# Screening of crystals of space group R3m for a target maximum zone-centre phonon frequency without LO shift

Target: a maximum zone-centre phonon frequency without LO shift of 721 cm⁻¹ within 20 cm⁻¹, among 10 crystals of space group R3m. Each candidate was calculated individually with GFN1-xTB using tblite 0.8.0.

For each candidate, the volume per atom is available from earlier calculations and is given in the following table.

```
candidate    volume per atom (Å³)
AlB3As2P2                  14.470
In5As2P3                   27.123
Al5SbAsP3                  22.067
Al3In2As3P2                23.343
B5P3N2                      9.595
Ga5As2P3                   23.047
Si3Ge                      22.533
Al5As2P3                   21.490
Al4SbP3                    22.356
Si8GeSn                    23.016
```

The choice of candidates relied on earlier results for crystals of space group R3m, in which the maximum zone-centre phonon frequency without LO shift is mostly lower where the volume per atom is larger.

The search starts with Al3In2As3P2, which gives 424 cm⁻¹. Since the value falls short of the target, AlB3As2P2 was taken next because of its smaller volume per atom of 14.470 Å³. The result is 731 cm⁻¹. The result matches the target of 721 cm⁻¹ within the tolerance, so this is the crystal sought.